Finding the biaxial strain in the (001) plane that gives MgZn2CdS4 (I-42m) a target band gap

Using r2SCANh in VASP 6.6.1, the biaxial strain in the (001) plane was adjusted from run to run to bring the band gap of MgZn2CdS4 (I-42m) to 3.178 eV, within 0.007 eV. The calculations use structures previously relaxed with a different method, HSE06. The available settings are limited to 0, +0.75, +1.5 and +2.25 %.

A first calculation at 0 % returns 3.208 eV. The first run used a setting at one end of the available range, and its value was too high. Only settings on one side therefore remain, and the next is +0.75 %, which gives 3.177 eV. This meets the target within the tolerance, and the search finished after two runs. Between the runs, an interpolated estimate for exactly 3.178 eV is +0.726 %.